This section determines the biaxial strain in the (10-10) plane at which the density of B13C2 (R-3m) reaches 2.513 g/cm³, within 0.006 g/cm³. The question is answered by calculations with r2SCAN in VASP. The set of permitted settings comprises -1.5, -0.75, 0, +0.75 and +1.5 % and nothing beyond these.

The first run, at 0 %, gives 2.454 g/cm³. It is known that stretching a crystal usually lowers its density. As the value at this stage is too low, the search proceeds to -0.75 %, which gives 2.485 g/cm³.

A straight line fitted to the last two values meets the target at approximately -1.43 %. The run at -1.5 %, the setting closest to this estimate, returns 2.515 g/cm³. The target is thereby reached within the tolerance, and the search closes after three runs.